The task is to find the strain along [110] under uniaxial stress at which CaSn3 (Cu3Au type) has a volume per atom of 26.595 Å³, to within 0.030 Å³. The calculations use r2SCAN in VASP 6.6.1. Only the following settings are available for runs: -2, -1, 0, +1 and +2 %.

The first run, at −1 %, gives 26.534 Å³. Because stretching a crystal usually gives it more volume, a result that is too low points toward 0 %. Running at 0 %, we obtain 26.666 Å³. Between −1 % and 0 %, which are adjacent settings, the result crosses the target of 26.595 Å³. Neither of them is within the tolerance, however. Of the two, −1 % comes closest with 26.534 Å³. Drawing a straight line between the two results, we would expect the target at about −0.5 %.